## Picking one of the crystals of three elements by its exciton binding energy

Using HSE06+BSE in VASP, I went through 8 crystals of three elements one at a time to find one with an exciton binding energy of 0.54 eV, allowing 0.03 eV. The geometries came from an earlier relaxation with HSE06. Earlier calculations had given the refractive index at 589 nm with excitons for every candidate, listed below.

| candidate | structure | refractive index at 589 nm, with excitons |
|---|---|---|
| SrTiO3 | I4/mcm | 2.49 |
| ScB3N4 | P-43m | 2.49 |
| NbAlO4 | C2/m | 2.07 |
| LiTaO3 | R3c | 2.29 |
| KNbO3 | P4mm | 2.39 |
| MgTiO3 | R-3 | 2.22 |
| Si5SnN8 | Pm | 2.10 |
| YVO4 | I4_1/a | 2.25 |

In earlier results for crystals of three elements, the exciton binding energy was mostly smaller when the refractive index at 589 nm with excitons was higher, which I used to pick the next candidate.

The first candidate was MgTiO3, and its exciton binding energy came out as 0.96 eV. Too high, so I moved to a higher refractive index at 589 nm with excitons and tried ScB3N4, whose refractive index at 589 nm with excitons is 2.49. The result was 0.33 eV. Joining the last two results with a straight line gave about 2.40 for the refractive index at 589 nm with excitons needed. I picked KNbO3 (2.39), the nearest one left, and got 0.49 eV. Too low, so I moved to a lower refractive index at 589 nm with excitons and tried LiTaO3, whose refractive index at 589 nm with excitons is 2.29. The result was 0.55 eV. That matched the target of 0.54 eV within the tolerance, which made this crystal the answer.